Crystals of space group Cm: finding a match for a target band gap

The question is which of 9 crystals of space group Cm reaches a band gap of 1.312 eV, give or take 0.050 eV. Each candidate gets its own WC calculation in GPAW 26.7.0. For the structures, we started from ones relaxed with PBE.

Here's the mean atomic mass of each candidate, which we already know:

| candidate | mean atomic mass (u) |
|---|---|
| Ga3In3AsP5 | 65.3 |
| Si4SnC5 | 29.1 |
| Ge2Sb2Te4S | 103.5 |
| AlGa2InP4 | 50.6 |
| InAlN2 | 42.5 |
| Si4GeC5 | 24.5 |
| Al4In4P7N | 49.9 |
| YInB2N4 | 35.2 |
| MgHg5O6 | 93.6 |

In crystals of space group Cm, the trend from earlier results is that the band gap is mostly smaller where the mean atomic mass is higher. We'll let that guide the choice.

We start with Si4SnC5, and its band gap comes out at 0.974 eV.

This is too low. A crystal with a lower mean atomic mass is next. This is Si4GeC5, with a mean atomic mass of 24.5 u. It gives 1.336 eV.

This crystal fits, and the search ends after two runs.